We want the biaxial strain in the (0001) plane at which WGe3Pb3O12 (R3) has a band gap of 5.52 eV, to within 0.01 eV, and we find it with PBE0@PBE calculations in GPAW. Before these calculations, the structures had been relaxed with PBEsol. Runs are possible at -2, -1, 0, +1 and +2 %, and at no other settings.

The search opens at 0 %, with a result of 5.63 eV. That is too high, and a single run does not show which way to go, so the next run is at +1 %. It gives 5.69 eV.

The last two runs, joined by a straight line, reach the target at roughly -1.8 %. So the next run is at -2 %, the nearest setting available, giving 5.52 eV. So -2 % is the answer, giving 5.52 eV against a target of 5.52 eV. It took three runs in all.